**Target effective electron mass among crystals of space group Fd-3m**

The aim is to find which of 9 crystals of space group Fd-3m has an effective electron mass of 0.95 mₑ, within 0.03 mₑ. The effective electron mass is calculated with PBE in SIESTA, one candidate at a time. Earlier calculations provide the minimum direct gaps below for the candidates.

| candidate | minimum direct gap (eV) |
|---|---|
| Y2Ge2O7 | 2.8 |
| TiO2 | 3.3 |
| Lu2Ge2O7 | 2.9 |
| Ta2Pb2O7 | 1.7 |
| In2Ge2O7 | 0.9 |
| Hf3N4 | 1.1 |
| Si3N4 | 3.3 |
| Ga2Ge2O7 | 0.7 |
| Zr3N4 | 0.7 |

In crystals of space group Fd-3m, earlier results link a larger minimum direct gap mostly to a larger effective electron mass. This trend guides which candidate comes next.

The effective electron mass of Hf3N4, the first candidate, comes out as 0.26 mₑ.

The result is too low. Next is TiO2, whose minimum direct gap is larger (3.3 eV), giving 0.93 mₑ.

With the target of 0.95 mₑ met within tolerance, this crystal ends the search. In total, two runs were made.